Worked example: the pressure at which CuSn3 (C2/m) reaches a given lattice parameter b

The task is to find the pressure at which CuSn3 (C2/m) has a lattice parameter b of 3.15 Å, within 0.01 Å. Each trial is a PBEsol calculation in VASP 6.6.1. It should be borne in mind that the computations are limited to 0, 2, 4 and 6 GPa.

A first calculation at 0 GPa yields 3.26 Å. It is known that pressure usually shortens the lattice parameters. With the present result too high, that points us towards 2 GPa, and the calculation there gives 3.22 Å.

The straight line through the last pair of points crosses the target at about 5.5 GPa, so the next run is at 6 GPa, the nearest setting. It yields 3.15 Å. That result is close enough to the target of 3.15 Å, and the search ends after three runs.